## Matching a wanted effective electron mass within crystals of space group Imm2

The goal is a crystal with an effective electron mass of 0.31 mₑ. A deviation of up to 0.01 mₑ is accepted. There are 8 crystals of space group Imm2 to choose from. We calculate them one by one with r2SCAN in VASP 6.6.1. For each candidate, the band gap is known from earlier work. The table collects these results.

<table>
<tr><th>candidate</th><th>band gap (eV)</th></tr>
<tr><td>Mg2Hg3O5</td><td>0.6</td></tr>
<tr><td>Ga5P4N</td><td>0.6</td></tr>
<tr><td>GaInCu2O4</td><td>0.8</td></tr>
<tr><td>TiSi2GeO8</td><td>2.3</td></tr>
<tr><td>In2BAsP2</td><td>0.6</td></tr>
<tr><td>B5SbAs2P2</td><td>0.6</td></tr>
<tr><td>Si2Ge3Sn</td><td>0.5</td></tr>
<tr><td>Cd5Hg2Te6Se</td><td>0.5</td></tr>
</table>

Earlier results for crystals of space group Imm2 show that those with a larger band gap mostly have a larger effective electron mass. This guides the choice of candidate.

The first candidate is TiSi2GeO8. Its effective electron mass comes out at 1.51 mₑ.

The value exceeds the target. A smaller band gap is called for. GaInCu2O4 has 0.8 eV and gives 0.47 mₑ.

Too high. The next candidate should have a smaller band gap. Mg2Hg3O5, at 0.6 eV, gives 0.31 mₑ.

This crystal meets the target of 0.31 mₑ. No more candidates need testing.